The goal is to find, among 14 crystals that contain indium, a crystal with a minimum direct gap of 0.388 eV. A deviation of 0.050 eV is accepted. The minimum direct gap of each candidate is computed separately with PBE+D3 in VASP.

The mean nearest-neighbour distance of each candidate is known from earlier calculations. The values are listed below.

```
candidate,mean nearest-neighbour distance (Å)
Na2InAgO2 (I4mm),2.140
In2SeS (P-6m2),2.603
InAlSb2 (R3m),2.721
In5AsP4 (I-4),2.571
AlInP2 (P-4m2),2.427
GaInS2 (P6_3mc),2.447
GaIn2N3 (P-3m1),2.248
Ga3InSe4 (P3m1),2.519
In4Se3S (P3m1),2.635
AlInCu2O4 (P-3m1),1.914
GaInN2 (R-3m),2.202
Al3InAs4 (P-43m),2.496
In4TeSeS2 (P3m1),2.657
LaIn2BiO6 (P-3m1),2.189
```

For crystals that contain indium, earlier results link the mean nearest-neighbour distance and the minimum direct gap. Where the mean nearest-neighbour distance is larger, the minimum direct gap is mostly smaller. This guides the selection.

We start with Ga3InSe4. The calculation gives 0.518 eV. Too high, so we move to a larger mean nearest-neighbour distance. The candidate is In2SeS, at 2.603 Å. The calculation yields 0.448 eV. From a linear estimate through the last two points, the target lies at a mean nearest-neighbour distance of about 2.675 Å. In4TeSeS2, at 2.657 Å, comes closest and returns 0.263 eV. The target is estimated at a mean nearest-neighbour distance of about 2.621 Å by a straight line through the last two points, and In4Se3S, with 2.635 Å, is the closest remaining choice. It gives 0.378 eV. This crystal fulfils the target of 0.388 eV. The search is complete.